Target: a c-axis Drude plasma energy of 6.814 eV, within 0.200 eV. The candidates are 10 crystals of two elements. Their c-axis Drude plasma energy is calculated one by one with PBE in Quantum ESPRESSO. The Fermi velocity of every candidate is known from earlier calculations. It is listed below.

```
candidate	mean Fermi velocity (×10⁵ m/s)
PdPt (P4/mmm)	3.22
ScCu2 (I4/mmm)	4.96
NbAl (I4_1/amd)	4.29
MoP (WC type)	5.98
BaLi2 (P6/mmm)	4.39
TlBi2 (P6/mmm)	10.14
Al2Co (I4/mmm)	3.15
NbRh (P4/mmm)	5.89
Pt2O (CdI2 type)	2.96
Pd2Si (I4/mmm)	7.17
```

Earlier results for crystals of two elements show a trend. Those with a higher Fermi velocity mostly have a higher c-axis Drude plasma energy. This guides the choice. The rule applies only to crystals of two elements.

TlBi2 is calculated first. Its c-axis Drude plasma energy is 8.260 eV.

That is too high. The next candidate has a lower Fermi velocity. It is Pd2Si, with a Fermi velocity of 7.17 ×10⁵ m/s. It gives 8.207 eV.

The result is above the target. So a crystal with a lower Fermi velocity comes next: NbRh, at 5.89 ×10⁵ m/s. It yields 7.574 eV.

The last two results define a straight line. It reaches the target at a Fermi velocity of roughly 4.35 ×10⁵ m/s. BaLi2, at 4.39 ×10⁵ m/s, is the nearest remaining crystal. It yields 2.813 eV.

That is too low. The next candidate has a higher Fermi velocity. It is ScCu2, with a Fermi velocity of 4.96 ×10⁵ m/s. It gives 4.179 eV.

No crystal was found. By the guiding rule, the Fermi velocity should lie between 4.96 ×10⁵ m/s and 5.89 ×10⁵ m/s. None of the remaining candidates has a Fermi velocity in that window. The nearest value was 7.574 eV, for NbRh. The target was 6.814 eV.